Which share of Te replaced by Se gives the wanted lattice parameter b for GeSnTe2 (Cm)

Target: a lattice parameter b of 4.14 Å for GeSnTe2 (Cm), within 0.01 Å. I vary the share of Te replaced by Se and calculate with r2SCAN, using VASP 6.6.1. The available settings are 0, 25, 50, 75 and 100 %, and nothing in between.

The first run, at 100 %, gives 4.07 Å. I started at one end of the available settings and the value was too low. Every remaining setting lies on one side. With 50 % the value is 4.20 Å. A straight line through the last two runs reaches the target at about 73 %. The nearest setting available is 75 %, which gives 4.14 Å. This is close enough to 4.14 Å. The search ends after three runs.

Below are all runs, in the order in which I ran them.

| share replaced (%) | b (Å) |
|---|---|
| 100 | 4.07 |
| 50 | 4.20 |
| 75 | 4.14 |